Sought: the biaxial strain in the (0001) plane at which CoH2O2 (P-3m1) has a density of 3.998 g/cm³, within 0.007 g/cm³. Calculated with r2SCAN+rVV10 in VASP 6.6.1. The available settings are limited to -1.6, -0.8, 0, +0.8 and +1.6 %.

Starting at +0.8 % gives 4.021 g/cm³.

So far the result is too high, and because stretching a crystal usually lowers its density, the search moves to +1.6 %: 3.985 g/cm³.

Between the neighbouring settings +0.8 % and +1.6 % the result passes 3.998 g/cm³ without either coming within the tolerance. The nearest result is 3.985 g/cm³, for +1.6 %. A straight line between the two gives the target at about +1.31 %.